**The biaxial strain in the (10-10) plane at which ZnTe (wurtzite) reaches the wanted volume per atom**

The volume per atom of ZnTe (wurtzite) should come to 29.41 Å³, within 0.02 Å³. I searched for the biaxial strain in the (10-10) plane that does this, using CHGNet 0.3.0 in the chgnet package. We can only run it at -2.4, -1.6, -0.8 and 0 %.

The first run, at 0 %, gave 29.64 Å³. The value is too high. From physics, stretching a crystal usually gives it more volume. So the next run uses -0.8 %. The result is 29.54 Å³.

A straight line through the last two runs reaches the target at about -1.84 %. The nearest available setting is -1.6 %. It gave 29.41 Å³. This lies within the tolerance of the target. The search took three runs.